Problem: at which biaxial strain in the (0001) plane does the density of MgZnO2 (R-3m) reach 5.30 g/cm³, within 0.01 g/cm³? Calculations with PET-OMAD-S in UPET answer this. Runs can be carried out at -2.4, -1.6, -0.8 and 0 % and at no other setting.

First run: -1.6 %, result 5.42 g/cm³.

The last result is too high, and stretching a crystal usually lowers its density. Accordingly, -0.8 % is tried next. It yields 5.36 g/cm³.

A line through the last two points meets the target at about 0.00 %. The run at 0 %, the nearest setting, yields 5.30 g/cm³.

The result lies within the tolerance, and the search stops here, after three runs.